Selecting from crystals that contain cadmium by effective electron mass

Among 13 crystals that contain cadmium, we look for one with an effective electron mass of 0.868 mₑ, within 0.030 mₑ. The effective electron mass is calculated with PBEsol in GPAW 26.7.0 for one candidate after another.

We start from values of band gap that were already calculated for every candidate:

| candidate | band gap (eV) |
|---|---|
| Zn2CdHgTe4 (P3m1) | 0.33 |
| Mg4Cd4Te3SeS4 (Imm2) | 0.93 |
| Cd6Te2SeS3 (Cm) | 0.50 |
| ZnCd4Se3S2 (Cm) | 0.68 |
| Zn3Cd3SeS5 (Cm) | 1.23 |
| Cd5SeS4 (Imm2) | 0.79 |
| CaCdC2O6 (R-3) | 3.55 |
| CdPb3F8 (Pm-3m) | 4.10 |
| Mg3CdO4 (P3m1) | 1.17 |
| CdZnS2 (P-4m2) | 1.37 |
| CsCdBrCl2 (P4/mmm) | 1.22 |
| SrCaCd4P4 (C2/m) | 0.80 |
| MgCd3SeS3 (P3m1) | 1.00 |

For crystals that contain cadmium, earlier results suggest that band gap and effective electron mass mostly rise together. A candidate with a larger band gap is therefore likely to have a larger effective electron mass, and we choose accordingly.

1. First we calculate Cd5SeS4 and find 0.096 mₑ.
2. We fall short of the target, so the next candidate is CdZnS2, with a larger band gap of 1.37 eV. Its result is 0.140 mₑ.
3. The result is below the target. We therefore try CaCdC2O6, with a larger band gap of 3.55 eV, and obtain 0.858 mₑ.

This is the crystal we were looking for, and the search ends here after three runs.